## Screening crystals that contain antimony for a target density

One by one, 14 crystals that contain antimony can be calculated with PET-OMat-S in UPET. The question is which of them has a density of 4.302 g/cm³, within 0.200 g/cm³.

The following table lists the known mean atomic mass of each candidate.

| candidate | mean atomic mass (u) |
|---|---|
| Ga3BiSbP (P3m1) | 95 |
| K3Ca2SbO6 (Fddd) | 35 |
| Ga4SbAs2P (Amm2) | 73 |
| ScHfSb (P4/nmm) | 115 |
| Al2Ga2Sb2AsP (Pm) | 68 |
| Ga2Ru3Sb2 (C2/m) | 98 |
| Co2Sb2PS (Pm) | 71 |
| AlGa2InSb4 (P-4m2) | 96 |
| ScGeSbTe4 (F222) | 107 |
| AlGaSbAs (Pmm2) | 73 |
| Ga8SbAs2P5 (R3m) | 62 |
| In2SbP (P4/mmm) | 96 |
| AlSb2As3 (P3m1) | 83 |
| Al2Sb6PN7 (Cm) | 57 |

Earlier results for crystals that contain antimony show that those with a higher mean atomic mass mostly have a higher density. This guides the choice of the next candidate. The search starts with AlGa2InSb4, whose density turns out to be 5.040 g/cm³. Since the result is too high, the search turns to AlSb2As3, whose mean atomic mass is lower at 83 u. Its result is 4.262 g/cm³. This crystal meets the target, and the search stops here.